### Searching films that contain sodium for a chosen electron affinity

The search is for one of 12 films that contain sodium with an electron affinity of 1.583 eV, give or take 0.100 eV. Each candidate is calculated in turn with r2SCAN in VASP. The structures themselves were not relaxed in these calculations. That step had been done earlier with PBEsol.

We can start from earlier results, which give the following values of band gap for the candidates.

```json
[
  {"candidate": "Na2CdSnS4(001)", "crystal structure": "I-42m", "film": "16.4 Å", "band gap (eV)": 0.9},
  {"candidate": "NaBr(001)", "crystal structure": "rock salt", "film": "8.9 Å", "band gap (eV)": 5.1},
  {"candidate": "Na2S(001)", "crystal structure": "Pnma", "film": "16.6 Å", "band gap (eV)": 2.5},
  {"candidate": "NaCuSe(100)", "crystal structure": "P4/nmm", "film": "10.1 Å", "band gap (eV)": 0.5},
  {"candidate": "NaBiTe2(11-20)", "crystal structure": "R3m", "film": "10.5 Å", "band gap (eV)": 1.2},
  {"candidate": "NaPN2(110)", "crystal structure": "I-42d", "film": "7.0 Å", "band gap (eV)": 3.3},
  {"candidate": "K2Na3Cl5(001)", "crystal structure": "–", "film": "14 Å, K at the surface", "band gap (eV)": 5.5},
  {"candidate": "KNaCl2(110)", "crystal structure": "–", "film": "9 Å, Na at the surface", "band gap (eV)": 4.9},
  {"candidate": "NaAlSi(100)", "crystal structure": "P4/nmm", "film": "8.2 Å", "band gap (eV)": 0.2},
  {"candidate": "NaLi9O5(311)", "crystal structure": "–", "film": "14 Å, Na at the surface", "band gap (eV)": 1.8},
  {"candidate": "NaCo2AgO4(010)", "crystal structure": "C2/m", "film": "7.2 Å", "band gap (eV)": 0.3},
  {"candidate": "Na4SnS4(001)", "crystal structure": "P-42_1c", "film": "10.4 Å", "band gap (eV)": 2.6}
]
```

Earlier results for films that contain sodium offer a useful guide: those with a larger band gap mostly have a smaller electron affinity.

We start with NaCuSe(100), which comes out at 3.038 eV. The result is above the target, so we turn to a crystal with a larger band gap, namely Na2S(001) (2.5 eV), which gives 1.591 eV. So this is the crystal we set out to find, and it took two runs to get there.